This section describes a search among 13 crystals that contain phosphorus for one whose volume per atom equals 32.91 Å³, within 0.40 Å³. Each candidate is calculated individually with PBE+D3(BJ) in CP2K. The table below gives the known mean atomic mass of every candidate.

\begin{tabular}{lr}
\hline
candidate & mean atomic mass (u) \\
\hline
In5AsP3N (P1) & 75.6 \\
Al2Ga2SbP3 (P3m1) & 51.0 \\
Al2GaInP4 (P3m1) & 45.3 \\
Al2AsP (Pmn2\_1) & 40.0 \\
Ga5InSb2AsP3 (Pm) & 72.9 \\
AlIn2SbP2 (P3m1) & 73.4 \\
Ga4As3P (I-42m) & 66.8 \\
Ga2PN (R3m) & 46.1 \\
Zn3P2 (Pn-3m) & 51.6 \\
GaBPN (P-6m2) & 31.4 \\
AlInAsP (Pmm2) & 61.9 \\
Cd6As3P (R-3m) & 93.0 \\
In4Sb3P (P3m1) & 106.9 \\
\hline
\end{tabular}

For crystals that contain phosphorus, previous results indicate that the volume per atom is mostly larger where the mean atomic mass is higher. The next candidate is chosen on this basis.

For GaBPN, the first crystal considered, the calculation gives 16.20 Å³. This is too low, so a crystal with a higher mean atomic mass is chosen next: In4Sb3P, with a mean atomic mass of 106.9 u. It gives 32.88 Å³. This is the crystal that was sought, and the search concludes here.